## Tuning the in-plane stress of YS (rock salt) by biaxial strain in the (001) plane

This memo records a search for the biaxial strain in the (001) plane at which YS (rock salt) reaches an in-plane stress of -4.0 GPa, give or take 0.5 GPa. All runs use PBEsol in the unnamed plane-wave code. For this check, calculations are possible at -1.6, -0.8, +0.8 and +1.6 % only, and I cannot add intermediate settings.

The first run, at +0.8 %, gives 2.1 GPa. It is known that more stretching needs more tensile stress. The value I have is too high, so I stepped to -1.6 % on the appropriate side and obtained -5.0 GPa. The target lies between the results at -1.6 % and +0.8 %, so I ran -0.8 % next. It gives -2.4 GPa. I found no setting that works. -1.6 % and -0.8 % are adjacent settings whose results bracket -4.0 GPa, yet both miss it by more than the tolerance. The nearer one is -1.6 %, at -5.0 GPa. Linear interpolation puts the target at roughly -1.29 %.